Selecting a crystal from crystals of three elements by its volume per atom

The aim is to find which of 14 crystals of three elements has a volume per atom of 13.81 Å³, within 0.70 Å³. The volume per atom is calculated for one candidate at a time, with PBE in the unnamed code. The following table lists the mean atomic mass, which is known for every candidate.

| candidate | structure | mean atomic mass (u) |
|---|---|---|
| KAlAs3 | cubic perovskite | 58 |
| Be3CdO4 | P-4m2 | 25 |
| Cd2BiO2 | P4mm | 93 |
| RbVO2 | P4/mmm | 42 |
| Li3TeH | Pm-3m | 30 |
| Si2B2C | P-3m1 | 18 |
| Ga5InP6 | Pmmm | 54 |
| Nb2SiO3 | P6/mmm | 44 |
| Ga4SeS | P4/mmm | 65 |
| Zn2BeO3 | P6/mmm | 31 |
| Al2Ga3N5 | R-3m | 33 |
| Mg2BeS3 | I4mm | 26 |
| K2TaO3 | P6/mmm | 51 |
| Ga2SeS2 | P6/mmm | 57 |

For crystals of three elements, earlier results link mean atomic mass and volume per atom. Those with a higher mean atomic mass mostly have a larger volume per atom. This relation guides the choice. The first candidate is Ga4SeS. Its volume per atom comes out as 26.26 Å³. The result is above the target. The next candidate, Be3CdO4, has a lower mean atomic mass of 25 u and gives 8.88 Å³. A straight line through the last two results puts the target at a mean atomic mass of about 36 u. Of the crystals left, Al2Ga3N5 comes nearest (33 u) and gives 9.20 Å³. Since the result is too low, K2TaO3 is chosen next for its higher mean atomic mass of 51 u. It yields 19.72 Å³. A straight line through the last two points indicates a mean atomic mass of about 41 u, and RbVO2, whose mean atomic mass of 42 u is the nearest among the rest, returns 13.34 Å³. This crystal is therefore the one that was sought.